For Zn4Si2GeSnN8 (P1), the biaxial strain in the (001) plane is varied until the density reaches 5.707 g/cm³, within 0.010 g/cm³. Each value comes from PET-OMat-S in UPET. Only the settings -3, -2, -1 and 0 % are available for runs.

The search begins at 0 %, with a result of 5.533 g/cm³. The current result is too low, and stretching a crystal usually lowers its density. The search therefore moves to −2 % and obtains 5.675 g/cm³. Still short of the target, so we continue in the same direction to −3 % and get 5.744 g/cm³. Between −3 % and −2 % there is no further setting, and the target 5.707 g/cm³ lies between their results. Neither is within the tolerance. The closest result is 5.675 g/cm³, from −2 %. Interpolating linearly, the target would be met at about −2.5 %.